The question was at which pressure the phonon-limited resistivity at 300 K of AlPt (P2_13) reached 24.8 μΩ cm, within 0.1 μΩ cm. I answered it with calculations using PBEsol in the unnamed plane-wave code. Only the settings 0, 1.5, 3 and 6 GPa were available for runs, so I could not check anything in between.

The starting point was 6 GPa, and the run there gave 22.7 μΩ cm. The result from the first run, made at an end setting, was too low. Because no setting existed past that end, the search could only continue in one direction, and 3 GPa gave 23.6 μΩ cm.

A linear estimate from the previous two points gave about -1.0 GPa. I ran the nearest available setting, 0 GPa, which gave 24.8 μΩ cm. With that run inside the tolerance, the search was complete after three runs.